**Finding a crystal with the right formation energy among crystals that contain germanium**

Our goal is to find, among 16 crystals that contain germanium, a crystal with a formation energy of 0.43 eV/atom, to within 0.10 eV/atom. The formation energy is calculated with PBE in CP2K, one candidate at a time. Each candidate's volume per atom is already known from earlier calculations, and the table collects them:

```
candidate           volume per atom (Å³)
Mg2AuGe (F-43m)                    19.15
SiGeO4 (Pmn2_1)                     8.95
Ba6SiGeO10 (I-42m)                 17.95
Ge9C (Imm2)                        21.37
Ru2SiGe (P2_1/m)                   14.49
CaGaGeH (P3m1)                     18.20
CoPtSiGe (P4mm)                    14.00
Ge2SnC2 (R3m)                      16.04
ZrHfSiGeO8 (I-4)                   10.35
Ni3MoSi2Ge2 (Pm)                   13.88
Si3Ge3PbC (R3m)                    20.71
ZrHf2Si2GeN8 (C2)                  12.19
Mo4Ge3Sn (R3m)                     18.25
TaW2SiGe5 (Cm)                     15.60
Ti3VSi2Ge2 (Pmmm)                  15.12
NbWSi3Ge (Amm2)                    14.70
```

Earlier results for crystals that contain germanium show that those with a larger volume per atom mostly have a higher formation energy, and we use this to guide the choice.

We start with ZrHfSiGeO8, and its formation energy comes out as -2.79 eV/atom.

With the value below the target, Si3Ge3PbC is tried next for its larger volume per atom of 20.71 Å³. The result is 0.42 eV/atom.

This result is close enough to 0.43 eV/atom, which makes it the crystal we were after.